One at a time, 11 crystals of space group R3m are calculated with optB86b-vdW in VASP until one has a minimum direct gap of 1.63 eV, within 0.08 eV. All structures had first been relaxed, using PBE+D3(BJ). The candidates and their known mean atomic mass are as follows:

<table>
<tr><th>candidate</th><th>mean atomic mass (u)</th></tr>
<tr><td>MoS2</td><td>53.36</td></tr>
<tr><td>BiSbTeSe2</td><td>123.26</td></tr>
<tr><td>BiSbTe2S</td><td>123.60</td></tr>
<tr><td>MoSeS</td><td>68.99</td></tr>
<tr><td>YBiSe2S</td><td>97.58</td></tr>
<tr><td>RbNaI2O8</td><td>40.85</td></tr>
<tr><td>WSeS</td><td>98.29</td></tr>
<tr><td>RbNaBr2O8</td><td>33.02</td></tr>
<tr><td>MoSe2</td><td>84.63</td></tr>
<tr><td>RbNaCl2O8</td><td>25.61</td></tr>
<tr><td>Ga2TeSe</td><td>86.50</td></tr>
</table>

Earlier results for crystals of space group R3m show that those with a higher mean atomic mass mostly have lower values of minimum direct gap. This guides the choice.

1. The first result, for Ga2TeSe, is 0.25 eV.
2. Too low. Moving to a lower mean atomic mass, the next candidate is RbNaI2O8 (40.85 u), which yields 2.34 eV.
3. A straight line through the last two results puts the target at a mean atomic mass of about 56.36 u. Of the crystals left, MoS2 comes nearest (53.36 u), and it gives 1.78 eV.
4. This is above the target. A candidate with a higher mean atomic mass should help, and MoSeS has one, at 68.99 u. Its result is 1.65 eV.

This is the crystal that was looked for, and the search ends.